### A target volume per atom among crystals of three elements

The search covers 12 crystals of three elements and looks for a volume per atom of 29.8 Å³, allowing 0.8 Å³. Candidates are calculated singly with r2SCAN, using the unnamed plane-wave code. For all candidates the mean atomic mass is known in advance, as the following table shows.

| candidate | mean atomic mass (u) |
|---|---|
| BaCaS2 (R-3m) | 60.38 |
| CaH2F4 (Fddd) | 16.87 |
| Si3C3N8 (Pm) | 16.60 |
| NaSrBr3 (cubic perovskite) | 70.06 |
| Ge2CN4 (Pm) | 30.47 |
| Mg3SnO (Pm-3m) | 41.52 |
| Ga4AsN3 (Pm) | 49.48 |
| Sr2SeO (R-3m) | 67.55 |
| Ga3Sb2N (P3m1) | 77.78 |
| Ga4SbP3 (Pm) | 61.70 |
| Ga3SbN2 (P3m1) | 59.82 |
| Na2IBr (R-3m) | 63.20 |

Earlier results for crystals of three elements indicate that a higher mean atomic mass mostly goes with a larger volume per atom, and the workflow uses this to choose among the candidates.

For Mg3SnO, the first crystal calculated, the volume per atom is 16.4 Å³.

With the last result too low, NaSrBr3 is chosen next for its higher mean atomic mass of 70.06 u. Its calculation gives 41.7 Å³.

A linear estimate based on the last two results points to a mean atomic mass of about 56.64 u, so Ga3SbN2, whose mean atomic mass of 59.82 u is nearest among those left, is calculated next. It gives 17.0 Å³.

Following a straight line through the previous two results, the target should lie at a mean atomic mass near 65.13 u. Of the crystals not yet calculated, Na2IBr (63.20 u) is closest, giving 29.9 Å³.

This crystal is therefore the one the search was looking for, and the search ends after four runs.